This run series determines the share of O replaced by S at which the Young's modulus of WO3 (ReO3 type) reaches 350.76 GPa, within 10.00 GPa. Each run is an r2SCAN calculation in VASP. Calculations are restricted to the settings 0, 33.3, 66.7, 83.3 and 100 %.

A first calculation is made at 33.3 %. It returns 249.21 GPa. Since the value is too low, the setting has to change. Which way to change it is unknown after one run. The run at 0 % gives 344.24 GPa. This meets the tolerance. The workflow ends the search.